The question here is at which pressure the minimum direct gap of BeO (wurtzite) reaches 7.73 eV, within 0.03 eV. It is answered with WC calculations in GPAW. The geometries are taken from an earlier relaxation carried out with PBEsol. Calculations for this entry are available only at 0, 3, 6 and 12 GPa.

The first run, at 12 GPa, gives 8.00 eV. Too high at the extreme setting, so the next run moves inward. At 3 GPa the result is 7.59 eV.

By a linear estimate from the last two runs, the target should lie near 6.1 GPa. Using the closest available setting, 6 GPa, gives 7.73 eV. This meets the target of 7.73 eV within the tolerance, and the search is complete.

The table that follows lists each of these runs in turn, in the order they were made.

```
pressure (GPa)  minimum direct gap (eV)
12                                 8.00
3                                  7.59
6                                  7.73
```